Finding the share of Nb replaced by Ta at which Nb4CN (P2_1/m) reaches a target density

We look for the share of Nb replaced by Ta that brings the density of Nb4CN (P2_1/m) to 8.5 g/cm³ (tolerance 0.4 g/cm³), using PET-OMat-S in UPET. Runs are possible only at 0, 12.5, 62.5, 87.5 and 100 %.

The first try uses 62.5 % and yields 12.3 g/cm³.

The value is too high. To learn which way it moves, we run at 0 % as well and obtain 7.8 g/cm³.

A linear estimate places the target at about 10 %. Since 12.5 % is the nearest available setting, the next run uses it and gives 8.7 g/cm³.

The value falls within the tolerance. No further run is needed.